# Adjusting the share of Hf replaced by Nb to reach a set density in HfN (rock salt)

The share of Hf replaced by Nb at which the density of HfN (rock salt) attains 12.604 g/cm³, within 0.300 g/cm³, was located by means of PBEsol calculations in Quantum ESPRESSO. Runs are available at 0, 25, 50, 75 and 100 % and at no other settings.

The search started at 100 %, where the value obtained was 8.468 g/cm³. An extreme setting was used for the first run, and its value fell short of the target. The remaining candidates therefore all lay to one side of it. Moving to 75 % gave 9.949 g/cm³. The last two results, joined by a straight line, point to about 30 %. A calculation at the nearest available setting, 25 %, gave 12.739 g/cm³. The result is within the tolerance, and no further runs were needed. In total the search took three runs.

For reference, the runs described above are summarised below in chronological order.

| share replaced (%) | density (g/cm³) |
|---|---|
| 100 | 8.468 |
| 75 | 9.949 |
| 25 | 12.739 |